### The number of layers needed for a given minimum direct gap of In2SeS (R3m)

The question here is at which number of layers the minimum direct gap of In2SeS (R3m) reaches 0.97 eV, within 0.05 eV. Calculations with PBE+rVV10L in VASP answer it. The structures were not relaxed with the same method. That step had been done with PBE+D3(BJ) beforehand. Keep in mind that we can only run the calculations at 1, 2, 3 and 4 layers, so the answer has to be one of those settings.

I started at 2 layers, which gives 1.24 eV.

The value is too high, but a single run cannot show which way the setting should change. A second run at 3 layers gives 0.96 eV.

That is within the tolerance, so the search stops here.